**A longitudinal speed of sound to order: picking from crystals that contain niobium**

Which of 10 crystals that contain niobium has a longitudinal speed of sound of 5.4 km/s, within 0.1 km/s? To find out, the longitudinal speed of sound is calculated with PET-OMat-S in UPET 0.3.1, one candidate at a time. The mean atomic masses of all candidates are known from the start:

| candidate | structure | mean atomic mass (u) |
|---|---|---|
| Ta2Nb3N5 | C2 | 71 |
| Nb2MoSi6 | Immm | 50 |
| Ta2NbSiC2 | I4mm | 84 |
| TaNb2AsP2 | Cm | 84 |
| NbWSi4 | Amm2 | 65 |
| HfNb2Mo3N6 | P-62m | 61 |
| NbRuMo2 | Heusler | 96 |
| Zr2NbWC4 | C2/m | 63 |
| Nb4Co4SiGe3 | P-43m | 71 |
| HfNbSi | Ima2 | 100 |

The search is guided by earlier results for crystals that contain niobium, in which a higher mean atomic mass usually came with a lower longitudinal speed of sound.

The search starts with Ta2NbSiC2, whose longitudinal speed of sound turns out to be 5.6 km/s. The value is above the target, so the next choice is NbRuMo2, with a higher mean atomic mass of 96 u, and it gives 5.7 km/s. The value for NbRuMo2 moves the wrong way, showing that more than mean atomic mass matters. The search carries on. Since the result is too high, the search turns to HfNbSi, whose mean atomic mass is higher at 100 u. Its result is 5.4 km/s. This crystal meets the target, and the search stops here.